**Search for a wanted entropy at 298 K among crystals that contain zinc**

Among 9 crystals that contain zinc, the task is to find one with an entropy at 298 K of 36.07 J/(K·mol of atoms), within 0.40 J/(K·mol of atoms). The entropy at 298 K is calculated with PBEsol in Quantum ESPRESSO, one candidate at a time.

Below is a table of the candidates and their known mean atomic mass.

```
candidate,structure,mean atomic mass (u)
ZnSe,zinc blende,72.2
BaZn,R-3m,101.4
ZnCu,CsCl type,64.5
ZnBe3Se4,P-43m,51.0
LiZn,Fd-3m,36.2
MgZnSe2,P3m1,61.9
SrZnSbF,P4/nmm,73.4
SrZn5,P6/mmm,69.1
ZnHgS2,P3m1,82.5
```

For crystals that contain zinc, earlier results indicate that the entropy at 298 K is mostly higher where the mean atomic mass is higher. The choice of candidates follows this trend.

A first calculation for SrZnSbF gives an entropy at 298 K of 37.86 J/(K·mol of atoms). The result is above the target. We therefore move to a crystal with a lower mean atomic mass, namely SrZn5 (69.1 u), which gives 39.60 J/(K·mol of atoms). With SrZn5, the value moved away from the target despite the rule of thumb, so the mean atomic mass is not the whole story. The search carries on from here. Since the value is too high, the next choice is MgZnSe2, with a lower mean atomic mass of 61.9 u. The result is 35.33 J/(K·mol of atoms). From the last two results, a straight line reaches the target at a mean atomic mass of roughly 63.1 u. The remaining candidate closest to this is ZnCu, at 64.5 u, and it gives 36.10 J/(K·mol of atoms). With this result, the search for a crystal near 36.07 J/(K·mol of atoms) is complete.